**Search of crystals of three elements for a wanted volume per atom**

Among 12 crystals of three elements, which one reaches a volume per atom of 11.804 Å³, within 0.600 Å³? Candidates are calculated one by one with rVV10 in VASP 6.6.1.

The mean atomic mass is already known for every candidate, as listed below.

```
candidate  structure  mean atomic mass (u)
Si4Se7S         P3m1                  58.1
Sc2TeSe2        R-3m                  75.1
ZrPdS4          P2/m                  54.3
ZnPbO2          P4mm                  76.1
AlBN2           C2/m                  16.5
MgAsSe3          R-3                  67.2
GeSb2S4         R-3m                  63.5
Si2GeO6           C2                  25.0
IrOsS4          P2/m                  85.1
VCrTe4         P-3m1                 102.2
LiAlS2         I-42d                  24.5
VCoSi           Pnma                  46.0
```

The choice is guided by a trend seen in earlier results for crystals of three elements: a higher mean atomic mass mostly goes with a larger volume per atom.

I began with VCrTe4 and got a volume per atom of 26.733 Å³. Too high. Moving to a lower mean atomic mass, the next candidate is Si2GeO6 at 25.0 u, giving 12.954 Å³. Drawing a straight line through the last two points, the target sits near a mean atomic mass of 18.6 u. The closest remaining candidate is AlBN2 at 16.5 u, which gives 11.431 Å³. This crystal matches 11.804 Å³ within tolerance, which ends the search.